**Screening crystals that contain iridium for a prescribed density of states near the Fermi level**

Calculations with PBEsol in VASP 6.6.1 are used to search 11 crystals that contain iridium for one with a density of states near the Fermi level of 1.46 states/eV per atom, within 0.04 states/eV per atom. Only one candidate is calculated at a time.

For each candidate, the mean nearest-neighbour distance has been calculated previously. These values are collected in the table.

```
candidate      structure  mean nearest-neighbour distance (Å)
Al2CuIr           P6_3mc                                2.495
Ga3Co2Ir          P4/mmm                                2.493
Pd2Ir               Cmmm                                2.684
AlCoNiIr            Pmmm                                2.559
Co2NiIr           P2_1/m                                2.456
Zn2AuIrGe2           R3m                                2.529
IrRuSiGe          Pmn2_1                                2.454
NiPdIrSi6           Imm2                                2.367
Pd2PtIrSi4            Pm                                2.415
Ir2P        antifluorite                                2.399
Co2IrRuSi4            Pm                                2.325
```

Earlier results for crystals that contain iridium show a tendency for a larger mean nearest-neighbour distance to go with a higher density of states near the Fermi level, and this tendency guides the search.

The search is begun with Co2NiIr, for which 1.28 states/eV per atom is obtained. Since the result falls short of the target, the next candidate should have a larger mean nearest-neighbour distance. Ga3Co2Ir is chosen (2.493 Å), and 0.43 states/eV per atom is obtained. The result for Ga3Co2Ir has moved away from the target, contrary to the rule of thumb, so the mean nearest-neighbour distance is evidently not all that matters. The search is nevertheless continued. Since the result falls short of the target, the next candidate should have a larger mean nearest-neighbour distance. Pd2Ir is chosen (2.684 Å), and 1.48 states/eV per atom is obtained. This result is within the tolerance of the target, so the search among the crystals is complete.